For Cu3Au (Cu3Au type), the Fermi velocity is to be brought to 8.826 ×10⁵ m/s, within 0.020 ×10⁵ m/s, by choice of pressure. Each run is a calculation with PBE in FLEUR. The geometries come from an earlier relaxation with PBEsol. The set of settings for which results can be obtained is limited to 0, 4, 8, 12 and 16 GPa.

At 0 GPa, the first run yields 8.664 ×10⁵ m/s. The first run, made at the end of the available range, gave too low a value. This leaves the settings on one side only. Of these, 4 GPa is next, and it yields 8.741 ×10⁵ m/s.

A straight line through the last two runs reaches the target at about 8.4 GPa. The nearest available setting is 8 GPa, which gives 8.821 ×10⁵ m/s. This meets the target 8.826 ×10⁵ m/s within the tolerance. The search ends, having taken three runs.

All runs are summarised below, in the order of execution.

\begin{tabular}{lr}
\hline
pressure (GPa) & mean Fermi velocity (×10⁵ m/s) \\
\hline
0 & 8.664 \\
4 & 8.741 \\
8 & 8.821 \\
\hline
\end{tabular}